**A search of crystals of space group R-3c for a given density**

Which of the 10 crystals of space group R-3c has a density of 4.08 g/cm³? A result within 0.10 g/cm³ is accepted, and the density is obtained for each candidate separately from AM05 calculations in SIESTA 5.4.2.

For all candidates, the mean atomic mass is known in advance. The values are as follows.

| candidate | mean atomic mass (u) |
|---|---|
| Al2O3 | 20.4 |
| TaAgO3 | 67.4 |
| La2O3 | 65.2 |
| VBO3 | 21.9 |
| LaNiO3 | 49.1 |
| CaNbO3 | 36.2 |
| In2Se3 | 93.3 |
| ScAlO3 | 24.0 |
| YAlO3 | 32.8 |
| LaAlO3 | 42.8 |

Among crystals of space group R-3c, a higher mean atomic mass has mostly been found to go with a higher density. The choice of candidates is guided accordingly.

1. For La2O3, taken first, the density comes out as 6.23 g/cm³.
2. This is too high, so a crystal with a lower mean atomic mass is taken next: CaNbO3, whose mean atomic mass is 36.2 u. It gives 4.88 g/cm³.
3. The value lies above the target. A candidate with a lower mean atomic mass is therefore needed, and ScAlO3, with 24.0 u, is calculated, giving 4.21 g/cm³.
4. From a linear estimate based on the last two results, the target should be met at a mean atomic mass near 21.6 u. The closest candidate left is VBO3, with 21.9 u, for which 4.15 g/cm³ is obtained.

The crystal sought has thus been found, after four runs.